The aim is to find the thickness of a film with (110) faces at which the density of states near the Fermi level of IrRuSiGe (P4mm) reaches 0.567 states/eV per atom, within 0.020 states/eV per atom, using AM05 calculations in Quantum ESPRESSO. Relaxation of the structures had been done with PBEsol before this step. The available settings are 4.1, 6.2, 8.2 and 10.3 Å, and runs at settings in between are not possible.

A first run at 10.3 Å comes out at 0.505 states/eV per atom. Too low at the extreme setting means the remaining settings are all on one side. The next run uses 8.2 Å and returns 0.559 states/eV per atom. With this result inside the tolerance, no further runs are needed.